## Setting the biaxial strain in the (001) plane to match a wanted band gap for RbKIBr (P4/mmm)

We want to find the biaxial strain in the (001) plane at which RbKIBr (P4/mmm) has a band gap of 3.79 eV, give or take 0.01 eV. The runs use PBE+D3 in GPAW. Before these calculations, the crystal structures had been relaxed with PBE. You can choose from 0, +1.2, +2.4 and +3.6 %. Other settings cannot be run.

At 0 %, the first calculation comes out at 3.88 eV. With the first run at the end of the range already too high, every remaining candidate lies on one side. The workflow picks +2.4 % and obtains 3.79 eV. The result falls within the tolerance, which completes the search.